Here we search for the pressure that brings the mean nearest-neighbour distance of Al5CoRh4 (P4/m) to 2.538 Å, to within 0.004 Å. Each trial is a calculation with MACE-MPA-0 in MACE 0.3.16. Only 0, 5, 10 and 20 GPa are available as settings for the runs, and any answer must be chosen from among them.

A first run at 0 GPa gives us 2.550 Å.

Since the result so far is too high and since pressure usually brings the atoms closer together, the sensible next step is 5 GPa. Running it gives 2.529 Å.

Since 0 GPa and 5 GPa are neighbours and the target 2.538 Å lies between their results, there is nothing left to try, and neither result is close enough. The best we can offer is 5 GPa, with 2.529 Å. A straight line through the two results reaches the target at roughly 2.9 GPa.